Which of 11 films that contain arsenic has an electron affinity of 4.1 eV, within 0.1 eV? Candidates are calculated one after another with PBEsol+D3(BJ) in SIESTA 5.4.2. Prior to these calculations, the structures had been relaxed with PBEsol. Earlier calculations give the following values of band gap for the candidates.

| candidate | crystal structure | film | band gap (eV) |
|---|---|---|---|
| AlIn4As5(11-20) | R3m | 8.5 Å | 1.1 |
| K4ZnAs2(11-20) | R-3m | 14.2 Å | 0.4 |
| Al2GaIn2As5(11-20) | R3m | 4.1 Å | 1.7 |
| Al3GaInAs5(100) | Imm2 | 8.1 Å | 0.9 |
| Ga3As2P(100) | Pmn2_1 | 5.9 Å | 0.2 |
| Al2B2SbAs3(010) | Cm | 9.3 Å | 0.5 |
| Al3SbAs2(100) | Imm2 | 8.3 Å | 1.0 |
| Ga2AsP(11-20) | R3m | 5.9 Å | 0.2 |
| In5As2P3(11-20) | R3m | 4.2 Å | 1.7 |
| KSr2AsI2(11-20) | P-6m2 | 4.5 Å | 1.5 |
| In5Sb3AsP(11-20) | R3m | 4.5 Å | 1.4 |

In choosing among the candidates, use is made of the observation that, for films that contain arsenic, a larger band gap mostly goes with a smaller electron affinity. Ga3As2P(100) is calculated first, giving 4.8 eV. Too high. A larger band gap is chosen next, that of Al2B2SbAs3(010) (0.5 eV), which yields 4.4 eV. This is too high, so a crystal with a larger band gap is taken next: Al3GaInAs5(100), with 0.9 eV. It gives 4.1 eV. This matches 4.1 eV within the tolerance, so the search is concluded with this crystal.